The aim is to find the biaxial strain in the (010) plane at which the band gap of AlInB2N4 (Pm) reaches 0.31 eV, within 0.03 eV. Calculations with PBE in SIESTA are used to answer this. The calculations start from structures previously relaxed with r2SCAN. Calculations are available only at 0, +1, +2 and +3 %, so the question can be answered only for these settings.

For the first run, at +2 %, the value obtained is 0.54 eV.

A second run at +3 % serves to find the direction, as the first value is too high. This run yields 0.32 eV.

That value is acceptable, and the search is complete.